Using PBE+D3(BJ) in the unnamed plane-wave code, we go through 11 crystals that contain sulfur one at a time, looking for a volume per atom of 17.15 Å³ within 0.40 Å³.

For each candidate we already know the mean atomic mass, shown in the table below.

| candidate | mean atomic mass (u) |
|---|---|
| Ga4SeS3 (Pmn2_1) | 56.8 |
| HgC2S2N2 (C2/m) | 45.2 |
| SnS (GeS type) | 75.4 |
| LaS (rock salt) | 85.5 |
| TiS3 (P2_1/m) | 36.0 |
| HfS2 (CdI2 type) | 80.9 |
| CS3 (Im-3m) | 27.0 |
| MgBe2S4 (P-3m1) | 24.4 |
| MoS2 (Cm) | 53.4 |
| ZnS (P6_3mc) | 48.7 |
| PbS (C2/m) | 119.6 |

Among crystals that contain sulfur, a higher mean atomic mass mostly goes with a larger volume per atom, according to earlier results. That helps us pick the next candidate.

Starting with HfS2, we get 21.65 Å³.

That is too high, so next we take a crystal with a lower mean atomic mass: ZnS, whose mean atomic mass is 48.7 u. It gives 19.42 Å³.

Since the result is above the target, we pick TiS3, with a lower mean atomic mass of 36.0 u. Result: 17.81 Å³.

The last two results, joined by a straight line, suggest a mean atomic mass of about 30.8 u. Nearest among the rest is CS3 with 27.0 u, and it comes out at 13.38 Å³.

Let's close this search. Our rule and the runs so far tell us the right crystal should sit between 27.0 u and 36.0 u in mean atomic mass. There is no remaining candidate in that interval. Of everything we computed, TiS3 came closest, with 17.81 Å³.